**Finding a crystal with a given band gap among crystals that contain zirconium**

This search asks which of 15 crystals that contain zirconium reaches a band gap of 3.60 eV, within 0.20 eV. We use optB88-vdW in VASP 6.6.1 and calculate one candidate at a time. Before these calculations, the structures had been relaxed with another method, PBEsol. The mean atomic mass is already known for every candidate and is listed in the table below.

| candidate | mean atomic mass (u) |
|---|---|
| ZrPbS (P4/nmm) | 110.2 |
| ZrHf2TiO8 (P2/m) | 52.0 |
| ZrMoP (P-62m) | 72.7 |
| ZrHf2O6 (P-3m1) | 60.5 |
| Sr2ZrHfO6 (I4/m) | 54.1 |
| Zr5CrN6 (Pmmm) | 49.3 |
| ZrMn6Sn6 (P6/mmm) | 87.2 |
| Li8ZrO6 (R-3) | 16.2 |
| Ca2ZrSnO6 (I4/m) | 38.6 |
| Zr3AlN (Pm-3m) | 62.9 |
| Zr3CN2 (P-3m1) | 52.3 |
| CsRbZrF6 (P3m1) | 47.1 |
| Ba2ZrTiO6 (P4/mmm) | 51.0 |
| SrCaZr2O6 (P4/mmm) | 40.6 |
| Zr3Ti4N7 (C2/m) | 40.2 |

Our choice was guided by earlier results for crystals that contain zirconium, which show that those with a higher mean atomic mass mostly have a smaller band gap.

The calculation for ZrMn6Sn6, the first candidate, gives 0.00 eV. Since we are below the target, we look for a lower mean atomic mass. For Sr2ZrHfO6 it is 54.1 u, and the result is 4.00 eV. A linear estimate from the last two results points to a mean atomic mass of roughly 57.4 u. Among the crystals not yet calculated, ZrHf2O6 is nearest at 60.5 u, and we obtain 3.64 eV. With this result the crystal meets the requirement, and the search stops.